The runs below search for the biaxial strain in the (0001) plane that gives S (P3_221) a density of 2.309 g/cm³, allowing 0.005 g/cm³ either way. They were done with rev-vdW-DF2 in VASP. Calculations exist at -0.75, 0, +0.75 and +1.5 %. Settings in between were not run.

The first setting tried is 0 %, and the result is 2.273 g/cm³. At this point the value is too low. The search continues on the side given by the fact that stretching a crystal usually lowers its density, which leads to −0.75 % and a result of 2.306 g/cm³. Since this falls within the tolerance, the search is complete.